The goal is to find, among 11 crystals of three elements, a crystal with a band gap of 2.96 eV. A deviation of 0.09 eV is accepted. The band gap of each candidate is computed separately with r2SCAN+D3(BJ) in GPAW 26.7.0. The atomic positions and cell shapes were taken from a prior LDA relaxation. Below, the candidates are listed with their known mean atomic mass.

```
candidate          mean atomic mass (u)
Ga3AlAs4 (Cm)                        67
Al2CdS4 (spinel)                     42
LiGe3P3 (Pmc2_1)                     45
MgZn2Se3 (P3m1)                      65
AlGa3P4 (Cm)                         45
GePbO4 (Pmn2_1)                      57
Rb2Sn2O3 (R-3m)                      65
Ga3AlN4 (Cm)                         37
Ga3As2P (P3m1)                       65
LiGaO2 (R-3m)                        27
NaLi2Bi (Heusler)                    61
```

For crystals of three elements, earlier results link the mean atomic mass and the band gap. Where the mean atomic mass is higher, the band gap is mostly smaller. This guides the selection.

Candidate one is LiGaO2. Its calculated band gap is 5.21 eV. The result exceeds the target. So we choose LiGe3P3, whose mean atomic mass is higher at 45 u. Its result is 0.97 eV. From a linear estimate through the last two points, the target lies at a mean atomic mass of about 37 u. Ga3AlN4, at 37 u, comes closest and returns 3.23 eV. A straight line through the last two results puts the target at a mean atomic mass of about 38 u. Of the crystals left, Al2CdS4 comes nearest with 42 u, and it gives 3.01 eV. The tolerance is met by this crystal. The search took four runs in total.